Selection by formation energy within a set of crystals that contain zinc

Using SevenNet-l3i5 in SevenNet, we calculated the formation energy for one candidate at a time in order to find which of 12 crystals that contain zinc reaches −2.0123 eV/atom within 0.0900 eV/atom. Values of mean nearest-neighbour distance for each candidate, taken from earlier calculations, are listed below.

| candidate | structure | mean nearest-neighbour distance (Å) |
|---|---|---|
| MgZnSi2N4 | P2_1 | 1.832 |
| Mg5ZnAl2 | Amm2 | 2.967 |
| LaZn | CsCl type | 3.256 |
| Sc3Zn2GaO8 | Cm | 1.999 |
| HfZnIn2O6 | R-3 | 2.111 |
| MgZn5O6 | P31m | 1.998 |
| MgZnAgSn | F-43m | 2.977 |
| Y2ZnPt | P4/mmm | 3.056 |
| Li2ZnCl4 | spinel | 2.390 |
| ScZnGaO4 | R3m | 1.987 |
| Hf3Zn | Pmm2 | 3.008 |
| ZnAl6SnN8 | Pm | 1.913 |

For crystals that contain zinc, previous calculations indicate that those with a larger mean nearest-neighbour distance mostly also have a higher formation energy, and the next candidate was chosen on this basis.

We began with Sc3Zn2GaO8, for which the formation energy was calculated to be −2.5882 eV/atom.

The result lies below the target. The next candidate, Li2ZnCl4, has a larger mean nearest-neighbour distance (2.390 Å) and gave −1.5582 eV/atom.

Joining the last two results by a straight line gives a mean nearest-neighbour distance of approximately 2.218 Å for the target. The candidate nearest to this, HfZnIn2O6 (2.111 Å), returned −2.0153 eV/atom.

This crystal thus satisfies the target of −2.0123 eV/atom and concludes the search.